# Search among crystals of three elements for a crystal with a specified transverse speed of sound

We searched 11 crystals of three elements for a crystal whose transverse speed of sound equals 4.11 km/s to within 0.10 km/s, calculating one candidate at a time with PET-MAD-S 1.6 in UPET.

The mean nearest-neighbour distance of each candidate, known from earlier calculations, is listed below.

\begin{tabular}{lr}
\hline
candidate & mean nearest-neighbour distance (Å) \\
\hline
TaNb2C3 (Immm) & 2.224 \\
Al3SbAs2 (I-4m2) & 2.511 \\
Al2CuAg (Imm2) & 2.634 \\
TaNbBi2 (Imm2) & 2.866 \\
ZrHfN2 (Fdd2) & 2.262 \\
Al5Sb4P (Imm2) & 2.560 \\
GaIn3N4 (P-43m) & 2.044 \\
Hg3PbS4 (P-43m) & 2.613 \\
ZnHg4Se5 (R3m) & 2.609 \\
Zr3HfN4 (C2/m) & 2.269 \\
TiNb5N6 (R32) & 2.189 \\
\hline
\end{tabular}

Among crystals of three elements, earlier results showed that the transverse speed of sound was mostly lower where the mean nearest-neighbour distance was larger, and candidates were chosen accordingly. The first candidate was Al5Sb4P, for which the transverse speed of sound came out as 2.80 km/s. As the last result was too low, the search moved to a smaller mean nearest-neighbour distance and took Zr3HfN4 (2.269 Å), giving 3.87 km/s. From the last two results, a straight line indicated a mean nearest-neighbour distance of about 2.204 Å. Of the crystals not yet calculated, TiNb5N6 (2.189 Å) was closest and gave 4.91 km/s. A linear estimate from the two most recent results put the target near a mean nearest-neighbour distance of 2.251 Å. The closest remaining candidate was ZrHfN2, with 2.262 Å, which yielded 4.05 km/s. With this result, the crystal that was looked for had been found.